Finding the biaxial strain in the (0001) plane that gives BN (P6_3/mmc) the wanted minimum direct gap

At which biaxial strain in the (0001) plane does the minimum direct gap of BN (P6_3/mmc) reach 3.348 eV, within 0.008 eV? We answer this with LDA calculations in VASP. We can run the calculations only at -1, -0.5, 0, +0.5 and +1 %.

The first run, at 0 %, gives 3.393 eV. Since the value is too high and one point gives no direction, we add a run at +1 %, which yields 3.314 eV. The linear estimate from the last two runs points to about +0.57 %, so we run the nearest setting, +0.5 %, and get 3.353 eV. That is within the tolerance, so no further runs are needed.